The target is an in-plane stress of −1.186 GPa for GaAuSeS (Cm), with a tolerance of 0.100 GPa. We vary the biaxial strain in the (001) plane and compute each setting with r2SCAN+D3(BJ) in VASP. Runs are possible only at -1, -0.5, +0.5 and +1 %, and the search therefore stays within this set.

Starting at +0.5 %, we find 0.608 GPa.

So far the value is too high. We know that more stretching needs more tensile stress. The next run therefore uses −1 % and returns −1.158 GPa.

The value falls within the tolerance. We stop the search.